We look for the biaxial strain in the (001) plane that brings the mean nearest-neighbour distance of HfWO4 (Cmmm) to 2.0136 Å within 0.0007 Å, calculating with PET-OMAD-S in UPET 0.3.1. We can perform runs at -1.5, -1, -0.5 and 0 %, but at no other settings.

The first run, at -1.5 %, gives 2.0118 Å. The value so far is too low. Since stretching a crystal usually moves its atoms apart, the next run moves to -0.5 %, which gives 2.0186 Å.

Since the results at -1.5 % and -0.5 % bracket the target, -1 % is chosen in between and yields 2.0152 Å. The target of 2.0136 Å is bracketed by the neighbouring settings -1.5 % and -1 %, but it is reached by neither of them within the tolerance. The smaller deviation belongs to -1 %, with 2.0152 Å. Drawing a straight line between the two results, the target would lie at about -1.24 %.